Which of 9 crystals of four elements comes to a band gap of 2.33 eV, give or take 0.10 eV? To find out, PBE calculations in CP2K are run for one candidate at a time.

The following table lists the candidates with the mean atomic mass of each, taken as known.

| candidate | structure | mean atomic mass (u) |
|---|---|---|
| Ni2AsPS2 | P2_1 | 47.90 |
| TiTaNb2N4 | P4/mmm | 58.83 |
| TlAg2AsO4 | I-42m | 69.88 |
| SiGeSnO6 | P2 | 35.05 |
| TaNb3CN3 | Pmm2 | 64.21 |
| BaTiSi3O9 | P-6c2 | 29.53 |
| K3AgSe2O8 | P-3m1 | 36.51 |
| BiSbN2Cl2 | Cmmm | 71.61 |
| Ti2FeSeS3 | Cm | 46.68 |

For crystals of four elements, earlier calculations indicate that where the mean atomic mass is higher, the band gap is mostly smaller. This trend steers the search.

Starting with BaTiSi3O9, the calculation gives 3.08 eV.

Since the result lies above the target, the next candidate should have a higher mean atomic mass. The crystal K3AgSe2O8, with 36.51 u, gives 1.89 eV.

The last two results, taken on a straight line, point to a mean atomic mass of about 33.93 u, so SiGeSnO6 is chosen, whose mean atomic mass of 35.05 u is closest among those left. It gives 2.68 eV.

The search ends here without a match. Taken together, the results so far and the rule that guided the search place the mean atomic mass of the wanted crystal between 35.05 u and 36.51 u, yet none of the untried candidates falls in that range. The closest value found was that of SiGeSnO6, at 2.68 eV.